We want a crystal among 12 crystals of space group Pm that contain selenium whose minimum direct gap is 0.83 eV to within 0.05 eV. Each candidate is calculated separately with HSE06@PBE in GPAW 26.7.0. The crystal structures had been relaxed with r2SCAN+D3(BJ) before these calculations. The following table gives the mean atomic mass, already known, for each candidate.

| candidate | mean atomic mass (u) |
|---|---|
| ZrSeS2 | 58.58 |
| Sn4Se7S | 88.31 |
| Sb4Te3Se3 | 110.68 |
| Zr4Se7S | 79.15 |
| ZrPtSe2S2 | 84.73 |
| In2SeS | 85.17 |
| BiSbTe2Se | 132.98 |
| Ga2In6Te3Se5 | 100.38 |
| W4TeSe7 | 117.98 |
| Al8Se7S | 50.04 |
| W3MoSeS7 | 79.24 |
| GeSnSe2S2 | 68.90 |

In earlier results on crystals of space group Pm that contain selenium, the minimum direct gap was mostly smaller for those with a higher mean atomic mass. This trend guides the choice.

1. Sn4Se7S is calculated first and gives 1.36 eV.
2. The result lies above the target. A crystal with a higher mean atomic mass comes next, Sb4Te3Se3 (110.68 u), and gives 0.61 eV.
3. A straight line through the two latest results reaches the target at a mean atomic mass near 104.12 u. Ga2In6Te3Se5 has the closest mean atomic mass of the remaining crystals, 100.38 u, and yields 0.75 eV.

The search is complete without a hit. Its guiding rule, applied to the results, places the mean atomic mass of the wanted crystal between 88.31 u and 100.38 u. All untried candidates fall outside this window. The closest value, 0.75 eV, was found for Ga2In6Te3Se5.